Which biaxial strain in the (0001) plane gives BaCd2SeC (P3m1) a volume per atom of 24.248 Å³? A deviation of up to 0.050 Å³ is accepted. The volume per atom is calculated with PBE in GPAW 26.7.0. Runs are possible only at -1, 0, +1 and +2 %.

At -1 %, the result is 23.962 Å³. So far the result is too low. We know that stretching a crystal usually gives it more volume. That points to 0 %, which gives 24.274 Å³. That is within the tolerance, so no further run is needed. Total: two runs. For exactly 24.248 Å³, interpolation suggests about -0.08 %.